**Matching a set ionisation energy within films that contain sulfur**

The target is an ionisation energy of 5.306 eV, with a tolerance of 0.070 eV, among 13 films that contain sulfur. Each candidate is calculated in turn with r2SCAN+rVV10 in the unnamed plane-wave code. Earlier calculations give the band gap for every candidate, as listed here.

| candidate | crystal structure | film | band gap (eV) |
|---|---|---|---|
| CdSO4(100) | Pmn2_1 | 13.0 Å | 3.608 |
| Li3PS4(100) | I-42m | 13.9 Å | 2.482 |
| CdPbSeS(11-20) | R3m | 4.2 Å | 1.964 |
| KCSN(010) | Pbcm | 13.1 Å | 4.584 |
| Pb7SeS6(110) | C2/m | 8.3 Å | 1.356 |
| PdS2(010) | Pbca | 5.6 Å | 0.733 |
| Cu2GeTeS2(100) | Imm2 | 7.8 Å | 0.451 |
| MgCdS2(11-20) | P3m1 | 10.2 Å | 2.842 |
| ZnS(11-20) | wurtzite | 5.8 Å | 3.268 |
| InTlS2(100) | I4/mcm | 15.5 Å | 1.311 |
| Pb3SeS2(010) | Immm | 12.0 Å | 1.523 |
| Cu2GeSe2S(100) | Cmc2_1 | 17.3 Å | 0.581 |
| PbS(001) | rock salt | 18.1 Å | 1.390 |

The choice of candidates follows a pattern seen in earlier results for films that contain sulfur: a larger band gap mostly comes with a higher ionisation energy. The first candidate is Pb7SeS6(110), and its ionisation energy comes out as 4.869 eV. With the result too low, CdPbSeS(11-20) follows, having a larger band gap of 1.964 eV. It gives 5.305 eV. This crystal is the one that was looked for, found after two runs.